MoS2 (single layer): finding the strain along the line at right angles to a shortest lattice vector under uniaxial stress that gives the wanted minimum direct gap

The minimum direct gap of MoS2 (single layer) should come to 2.35 eV (tolerance 0.01 eV). The strain along the line at right angles to a shortest lattice vector under uniaxial stress is varied, and each setting is calculated with GLLB-SC in GPAW. Geometries come from an earlier relaxation with PBEsol. The available settings are -1.6, -0.8, 0, +0.8 and +1.6 %, and no others can be run.

First run at 0 %: 2.45 eV. The value is above the target. To learn the direction, -0.8 % is tried next and gives 2.50 eV. A straight line through the last two runs reaches the target at about +1.60 %. The nearest available setting is +1.6 %, which gives 2.35 eV. That is within the tolerance of the target, so the search stops here.

The table gives every run from this search, in order of execution.

```
strain (%)  minimum direct gap (eV)
0                              2.45
-0.8                           2.50
1.6                            2.35
```